### Which of the crystals of space group P2/m meets a set density

Among 10 crystals of space group P2/m, we look for a density of 7.2 g/cm³ within 0.1 g/cm³. Candidates are run one after another with PET-OMat-S+D3(BJ) in UPET 0.3.1.

The table below lists the mean atomic mass of each candidate, which is already known.

| candidate | mean atomic mass (u) |
|---|---|
| TaAsBr8 | 90 |
| ZrSnSe2S2 | 72 |
| TaSbBr8 | 94 |
| Ga4TeSe2S | 75 |
| CaYScTe2Se2 | 84 |
| Bi2Sb2Te5Se | 138 |
| GaCuI4 | 107 |
| TaPBr8 | 85 |
| Bi4Te5Se | 155 |
| TaBiBr8 | 103 |

Among crystals of space group P2/m, a higher mean atomic mass has mostly gone with a higher density in earlier results, and the search uses this as a guide.

First up is TaBiBr8: 5.3 g/cm³.

Since the result falls short, the next pick has a higher mean atomic mass: Bi4Te5Se at 155 u, yielding 7.9 g/cm³.

The linear estimate from the last two results is a mean atomic mass of about 141 u. Bi2Sb2Te5Se, with 138 u, is nearest among those left and gives 7.2 g/cm³.

That matches the target of 7.2 g/cm³, and the search among crystals stops here.